We want a crystal among 9 crystals of four elements whose formation energy is -1.3563 eV/atom to within 0.1000 eV/atom. Each candidate is calculated separately with PBEsol in VASP. Each candidate's volume per atom is already available from earlier calculations, as shown here.

| candidate | structure | volume per atom (Å³) |
|---|---|---|
| CaTiO2F2 | R3m | 11.13 |
| TiTa2Nb3N6 | P3m1 | 10.47 |
| HfSnSe2S2 | C2 | 29.10 |
| Na4AgBr2Cl3 | Immm | 23.10 |
| Al2Ga3Sb3As2 | Imm2 | 26.35 |
| BaSrNb2O6 | P4/mmm | 13.28 |
| LiScI2N2 | P2_1/c | 27.08 |
| SrMgHf2O6 | I-42m | 12.51 |
| Al8Cu2PtIr | P422 | 15.13 |

The choice follows a trend from earlier results for crystals of four elements: where the volume per atom is larger, the formation energy is mostly higher as well.

HfSnSe2S2 is calculated first and gives -0.6510 eV/atom.

The result lies above the target. A crystal with a smaller volume per atom comes next, Al2Ga3Sb3As2 (26.35 Å³), and gives -0.1825 eV/atom.

Al2Ga3Sb3As2 goes against the rule of thumb, since its result lies further from the target. The volume per atom alone does not decide the outcome. Since the value exceeds the target, we pick Al8Cu2PtIr, with a smaller volume per atom of 15.13 Å³. Its result is -0.4491 eV/atom.

To bring the value down, the next choice has a smaller volume per atom: TiTa2Nb3N6, with 10.47 Å³, giving -1.4167 eV/atom.

This crystal is the match, and the search concludes.